This section identifies which of 10 crystals that contain oxygen has a band gap of 7.3 eV, within 0.3 eV. The band gap is calculated for one candidate at a time with HSE06 in VASP.

The candidates and their previously known mean atomic mass are as follows.

<table>
<tr><th>candidate</th><th>structure</th><th>mean atomic mass (u)</th></tr>
<tr><td>PbO</td><td>P4/nmm</td><td>111.60</td></tr>
<tr><td>MgO</td><td>P6_3/mmc</td><td>20.15</td></tr>
<tr><td>GdO</td><td>zinc blende</td><td>86.62</td></tr>
<tr><td>SrO</td><td>rock salt</td><td>51.81</td></tr>
<tr><td>TaO2</td><td>P4_2/mnm</td><td>70.98</td></tr>
<tr><td>SiO2</td><td>P4_2/nmc</td><td>20.03</td></tr>
<tr><td>SnO</td><td>P6_3/mmc</td><td>67.35</td></tr>
<tr><td>Mg2SO</td><td>P-4m2</td><td>24.17</td></tr>
<tr><td>SiO2</td><td>P6_322</td><td>20.03</td></tr>
<tr><td>TiO2</td><td>rutile</td><td>26.62</td></tr>
</table>

In earlier work on crystals that contain oxygen, crystals with a higher mean atomic mass were mostly found to have a smaller band gap. The search uses this tendency to select candidates. For the first candidate, TaO2, the calculation gives 0.0 eV. This is too low, so a crystal with a lower mean atomic mass is taken next: SiO2 (P6_322), whose mean atomic mass is 20.03 u. It gives 7.3 eV. This crystal is therefore the one sought, and the search ends.